Among 10 crystals of space group Imm2, is there one whose band gap comes to 1.201 eV, within 0.050 eV? The band gap of each candidate is worked out in turn, using revPBE in GPAW 26.7.0. The mean nearest-neighbour distance of every candidate is known from earlier calculations and is listed here.

<table>
<tr><th>candidate</th><th>mean nearest-neighbour distance (Å)</th></tr>
<tr><td>Al3SbAsP</td><td>2.50</td></tr>
<tr><td>ScAlGaN3</td><td>2.10</td></tr>
<tr><td>In3SbAsP</td><td>2.70</td></tr>
<tr><td>Si3Ge</td><td>2.39</td></tr>
<tr><td>AlGaInN3</td><td>2.11</td></tr>
<tr><td>Al2GaSb2As</td><td>2.58</td></tr>
<tr><td>YAlGaN3</td><td>2.12</td></tr>
<tr><td>Al3As2P</td><td>2.43</td></tr>
<tr><td>AlGaInP3</td><td>2.44</td></tr>
<tr><td>Al2GaAsP2</td><td>2.42</td></tr>
</table>

Earlier results for crystals of space group Imm2 show that those with a larger mean nearest-neighbour distance mostly have a smaller band gap, which helps to guide the choice.

First up is Al2GaAsP2: its band gap comes out at 1.589 eV. Since the value is above the target, a crystal with a larger mean nearest-neighbour distance comes next. Al2GaSb2As, whose mean nearest-neighbour distance is 2.58 Å, yields 0.443 eV. Joining the last two results with a straight line gives a mean nearest-neighbour distance of about 2.47 Å for the target, and among the remaining crystals Al3SbAsP (2.50 Å) lies nearest. Its result is 1.176 eV. That settles it: this is the crystal that meets the target of 1.201 eV.